Using PBEsol in Quantum ESPRESSO, we seek the share of Pb replaced by Hg for which the density of PbF2 (fluorite) comes to 7.97 g/cm³, allowing a tolerance of 0.07 g/cm³. Only the settings 0, 25, 50, 75 and 100 % were available for the calculations, and any answer must be drawn from them.

Starting at 75 %, the calculation returns 8.98 g/cm³. The value is too high. Because one run cannot indicate the direction, a second one at 50 % is needed, and it gives 8.64 g/cm³.

A straight line through the last two runs reaches the target at about 1 %. The nearest available setting is 0 %, which gives 7.97 g/cm³. This meets the target of 7.97 g/cm³ within the tolerance, and the search stops.